The question is which of 9 crystals of four elements has a formation energy of -0.87 eV/atom, within 0.10 eV/atom. The formation energy is calculated with PBE in VASP 6.6.1, one candidate at a time.

Below is the mean nearest-neighbour distance of each candidate, taken from earlier calculations.

| candidate | structure | mean nearest-neighbour distance (Å) |
|---|---|---|
| HfSiSn2O8 | P-1 | 1.9135 |
| MgZn2CdS4 | Pm | 2.3938 |
| Zn4GaInOs2 | R-3m | 2.6433 |
| KIn2MoF6 | Fm-3m | 2.3489 |
| BaTiSO2 | Pm | 2.1193 |
| La3TiAl2O9 | P-3m1 | 2.0700 |
| LaFeNO | P4/nmm | 2.1512 |
| AgPt2IrMo4 | Pmm2 | 2.7550 |
| Cd3Pb2TeSe4 | Cm | 2.7469 |

The choice of candidates rests on earlier results for crystals of four elements: those with a larger mean nearest-neighbour distance mostly have a higher formation energy.

First candidate: KIn2MoF6, giving -2.11 eV/atom.

The result is below the target, so I took Zn4GaInOs2, with a larger mean nearest-neighbour distance of 2.6433 Å. It gives 0.37 eV/atom.

Too high. I moved to a smaller mean nearest-neighbour distance with MgZn2CdS4 (2.3938 Å), which gives -0.90 eV/atom.

This is the crystal in question. The search is finished after three runs.